Here we search for one setting. What pressure brings the mean nearest-neighbour distance of Al2Cu (I4/mcm) to 2.4922 Å? We accept any result within 0.0020 Å. The runs use LAMMPS with EAM. The answer must come from the settings we can actually run. Those are 0, 1.5, 3 and 6 GPa, and only those.

Run one, at 0 GPa, gives 2.5254 Å. Physics tells us that pressure usually brings the atoms closer together. The value is too high, so we step to 3 GPa. The result is 2.5084 Å. From a straight line through the last two results, we expect the target near 5.9 GPa. The nearest setting on offer is 6 GPa. There we get 2.4929 Å. This is close enough to the target of 2.4922 Å. We stop here.